**Films that contain lead: screening for a given minimum direct gap**

Goal: find which of 13 films that contain lead comes to a minimum direct gap of 2.831 eV, within 0.100 eV. I ran PBEsol in Quantum ESPRESSO 7.5, one candidate after another. The table below gives the mean nearest-neighbour distance of each candidate, taken from earlier calculations.

<table>
<tr><th>candidate</th><th>crystal structure</th><th>film</th><th>mean nearest-neighbour distance (Å)</th></tr>
<tr><td>SnPbTe2(110)</td><td>P4/mmm</td><td>9.6 Å</td><td>3.08</td></tr>
<tr><td>Pb6SeS5(100)</td><td>C2/m</td><td>12.6 Å</td><td>2.76</td></tr>
<tr><td>SnPb2Te2Se(11-20)</td><td>P-3m1</td><td>4.4 Å</td><td>2.87</td></tr>
<tr><td>GePb4Te4Se(11-20)</td><td>R3m</td><td>8.8 Å</td><td>2.90</td></tr>
<tr><td>MoPbO4(001)</td><td>I4_1/a</td><td>6.0 Å</td><td>1.89</td></tr>
<tr><td>PbSO3(010)</td><td>P2_1/m</td><td>8.0 Å</td><td>1.74</td></tr>
<tr><td>PbCl2(100)</td><td>Pnma</td><td>7.5 Å</td><td>2.74</td></tr>
<tr><td>Pb3Te2Se(10-10)</td><td>P-3m1</td><td>15.5 Å</td><td>3.01</td></tr>
<tr><td>PbSe(001)</td><td>rock salt</td><td>6.1 Å</td><td>2.79</td></tr>
<tr><td>Pb6Te3Se2S(010)</td><td>C2/m</td><td>19.9 Å</td><td>2.98</td></tr>
<tr><td>Pb6Te5Se(10-10)</td><td>P-3m1</td><td>11.7 Å</td><td>3.03</td></tr>
<tr><td>PbF2(111)</td><td>fluorite</td><td>3.4 Å</td><td>2.54</td></tr>
<tr><td>Pb4TeSe2S(100)</td><td>I4/mmm</td><td>15.4 Å</td><td>2.92</td></tr>
</table>

In earlier results for films that contain lead, the minimum direct gap is mostly smaller when the mean nearest-neighbour distance is larger. This trend guides the choice.

The search starts at PbF2(111), whose minimum direct gap is 4.316 eV. Since the result is above the target, I picked Pb3Te2Se(10-10), with a larger mean nearest-neighbour distance of 3.01 Å. Its result is 0.515 eV. Drawing a straight line through the last two results points to a mean nearest-neighbour distance near 2.72 Å. I ran PbCl2(100), with 2.74 Å, and got 2.838 eV. This crystal is the match, and the search is finished after three runs.